The target is an electron affinity of 3.896 eV for Si (diamond), with a tolerance of 0.030 eV, and the setting to be varied is the thickness of a hydrogen-capped film with (001) faces. The calculations are done with PBE in Quantum ESPRESSO. Runs can be carried out only at 4.1, 6.8, 9.6 and 12.3 Å, so the answer has to be found among these settings.

Starting at 9.6 Å, the calculation returns 3.794 eV. The result so far is too low, but with only one point the direction of change is not yet known. A second run at 4.1 Å gives 3.365 eV. The result moved away from the target rather than towards it. A run on the other side, at 12.3 Å, gives 3.877 eV. The value now agrees with the target of 3.896 eV within the tolerance, and the search is complete after three runs.